The aim of this search is to find the pressure at which the density of Ga2SbAs (P-4m2) reaches 6.50 g/cm³, within 0.01 g/cm³. Each setting is checked by a calculation with PBE in GPAW 26.7.0. Calculations are limited to a fixed set of settings, namely 0, 1, 2 and 3 GPa.

The first run, at 0 GPa, gives 6.40 g/cm³.

The latest result is too low. The next setting is taken from the side indicated by the fact that pressure raises the density, so the search proceeds to 2 GPa, where the value is 6.60 g/cm³.

A straight line through the last two runs reaches the target at about 1.0 GPa. The nearest available setting is 1 GPa, which gives 6.50 g/cm³.

This meets the target within the allowed tolerance, and the search ends with three runs in total.